**Among crystals that contain magnesium: a crystal with a target effective electron mass**

Here, 9 crystals that contain magnesium are candidates. One of them should have an effective electron mass of 1.8 mₑ, within 0.1 mₑ. The candidates are calculated one by one with r2SCAN+D3(BJ), using the unnamed plane-wave code. Before these calculations, the structures had been relaxed with r2SCAN. Earlier calculations give the following values of band gap for the candidates.

```
candidate,band gap (eV)
MgSc2GeO6 (P2_1/c),5.018
MgZn2Cd2Te5 (R3m),1.296
Mg2Cd2TeS3 (Cm),1.461
LaMg2TaO6 (C2/m),3.685
Mg2GeSnO6 (R3),4.018
Mg3Al2SnO8 (Cm),3.665
Mg2Zn3CdO6 (Cm),1.619
CaMgSe2 (C2/m),2.682
Mg2Cd2Te3S (Cm),1.661
```

Earlier results are available for crystals that contain magnesium. They show that those with a larger band gap mostly have a larger effective electron mass, and the candidates are chosen accordingly.

1. The first choice is Mg2Cd2TeS3, with a result of 0.2 mₑ.
2. The value is too low. The next candidate, Mg2GeSnO6, has a larger band gap (4.018 eV). For it, 0.3 mₑ is obtained.
3. Too low a value is found. Next comes MgSc2GeO6, whose band gap is larger, at 5.018 eV. The result is 1.8 mₑ.

The target of 1.8 mₑ is met by this crystal. The search stops here.